### Screening crystals of space group Fm-3m for a crystal with a given Fermi velocity

Suppose we need a crystal with a Fermi velocity of 2.918 ×10⁵ m/s, within 0.200 ×10⁵ m/s, from a set of 8 crystals of space group Fm-3m. Calculations with PBEsol in GPAW are done for one candidate after another.

For each candidate the volume per atom is already known from earlier calculations. These values are collected below.

```
candidate  volume per atom (Å³)
Li3Cd                    17.834
Fe3Sn                    13.022
Fe3Pb                    13.805
YSn3                     26.501
V3Cr                     12.495
Fe3Ge                    11.309
Li3Zn                    16.100
Os3Si                    13.704
```

For crystals of space group Fm-3m, a larger volume per atom mostly goes with a higher Fermi velocity, as earlier results show. We use this to choose among the candidates. A first calculation for YSn3 yields a Fermi velocity of 6.136 ×10⁵ m/s. Being above the target, this points to a smaller volume per atom, so we try Li3Zn at 16.100 Å³. It yields 7.420 ×10⁵ m/s. Against expectation, Li3Zn moved away from the target, a reminder that the volume per atom is only a rough guide. Since the result is too high, we move to Fe3Ge, whose volume per atom of 11.309 Å³ is smaller. Its result is 2.771 ×10⁵ m/s. For Fe3Ge we obtain 2.771 ×10⁵ m/s, which meets the target. The search needed three runs.